CaMn2Sb2 (P-3m1): setting the mean nearest-neighbour distance by means of biaxial strain in the (0001) plane

The question addressed here is which biaxial strain in the (0001) plane gives CaMn2Sb2 (P-3m1) a mean nearest-neighbour distance of 2.6944 Å, with a tolerance of 0.0006 Å. The answer is obtained from PBEsol calculations in VASP 6.6.1. The set of admissible settings is restricted to -2.4, -1.6, -0.8 and 0 %.

Starting at 0 %, the value obtained is 2.7060 Å.

At this stage the result is too high. It is known that stretching a crystal usually moves its atoms apart. The search therefore moves to −0.8 %, where the calculated value is 2.7012 Å.

Fitting a straight line to the two most recent runs gives an estimate of about −1.93 %. The nearest setting that can be used is −1.6 %, where the result is 2.6971 Å.

A straight line through the last two runs reaches the target at about −2.13 %. The nearest available setting is −2.4 %, which gives 2.6940 Å.

The result matches the target within the tolerance, and the workflow stops after four runs.